**Matching a wanted formation energy across crystals that contain bromine**

Which of 9 crystals that contain bromine has a formation energy of -1.92 eV/atom within 0.06 eV/atom? Formation energy is calculated one candidate at a time with PBEsol in GPAW.

From previous calculations, the candidates have the following volumes per atom:

```
candidate      structure  volume per atom (Å³)
Cs2GeI5Br           I4mm                39.541
CsBr           rock salt                46.670
NaCaLaBr6           P312                32.854
Na3As2PBr2          Fmm2                28.417
CsInBrCl            P4mm                31.548
Cs2LiSbBr6        P4/mmm                34.383
CuAgBr2             P3m1                25.107
CuPb2H4BrClO4       P4mm                14.934
Zn2CdHgP2BrCl         Cm                25.098
```

Among crystals that contain bromine, those with a larger volume per atom have mostly had a lower formation energy in earlier results, which guides the search.

For CuPb2H4BrClO4, the first candidate, formation energy is -1.03 eV/atom. The result is too high, which points to a larger volume per atom. The next candidate is therefore Na3As2PBr2, with a volume per atom of 28.417 Å³, and it gives -0.62 eV/atom. The result for Na3As2PBr2 runs against the rule of thumb, showing that more than volume per atom matters. The search continues. To lower the result, the next crystal has a larger volume per atom: Cs2GeI5Br, at 39.541 Å³. Its calculation gives -1.08 eV/atom. The value is above the target, so the next candidate has a larger volume per atom. This is CsBr (46.670 Å³), which gives -1.91 eV/atom. Close enough to -1.92 eV/atom, so this is the crystal sought.